The target is a mean nearest-neighbour distance of 2.207 Å for ZrTiN2 (P4/mmm), to within 0.002 Å. Runs with MACE-MPA-0 in MACE 0.3.16 at different values of the strain along [001] under uniaxial stress are used to locate it. The available settings for this search are -1.5, -1, -0.5 and 0 %, so the answer has to be taken from these alone.

We begin at 0 %, which yields 2.228 Å. Because stretching a crystal usually moves its atoms apart, a result that is too high tells us which side of the range to try next. We therefore choose −0.5 % and obtain 2.217 Å. From a straight line through the latest two values, the target falls at roughly −0.95 %. Running the nearest setting, −1 %, gives 2.206 Å. The search is therefore complete after three runs.